I looked among 12 crystals of space group Cm for a band gap of 2.349 eV, within 0.060 eV. The band gap was calculated for one candidate after another, with PBE0@PBE in GPAW. All calculations start from structures that I relaxed earlier with PBEsol.

The table below gives the known mean atomic mass of every candidate.

```
candidate      mean atomic mass (u)
MgZn6CdO8                        41
Al4GaInSb2As4                    70
MgZnSe2                          62
Zn5HgTe5S                       100
Mg2Zn6TeSeS6                     52
Ga3InP4                          56
Al2SiGeO7                        24
AlGaIn3N5                        51
AlGa3In2P6                       54
Zn5CdTe2S4                       69
Cd4Pb4SeS7                       99
Ge2TeS                           76
```

I relied on a trend seen in earlier results for crystals of space group Cm: where the mean atomic mass is higher, the band gap mostly falls.

The first candidate is AlGa3In2P6, and its band gap comes out as 2.695 eV.

Too high, so I looked for a higher mean atomic mass and took MgZnSe2 (62 u). The result is 3.552 eV.

The rule of thumb failed for MgZnSe2, whose result moved away from the target. The mean atomic mass is not the only factor, so I went on with the search. Since the result is too high, the next candidate has a higher mean atomic mass. I chose Ge2TeS (76 u), which gives 1.234 eV.

A straight line through the last two results puts the target at a mean atomic mass of about 69 u. Of the remaining candidates, Zn5CdTe2S4 comes nearest, at 69 u. It gives 2.311 eV.

This meets the target: Zn5CdTe2S4 gives 2.311 eV, after four runs in all.